**Tuning the electronic permittivity of Cs3Bi2Br9 (P-3m1) through the strain along [1-100] under uniaxial stress**

We determine, through calculations with PBEsol in the unnamed plane-wave code, the strain along [1-100] under uniaxial stress at which the electronic permittivity of Cs3Bi2Br9 (P-3m1) equals 4.166 within 0.005. Runs were possible at 0, +1.5, +3 and +4.5 % and at no other settings, which limits the question to these points.

The search opens with a run at 0 %, which gives 4.198.

With the first run at a limit of the range and its value too high, the search could move in one direction only. It turned next to +1.5 %, and the result was 4.164.

The value is therefore acceptable, and the search concludes after two runs in total.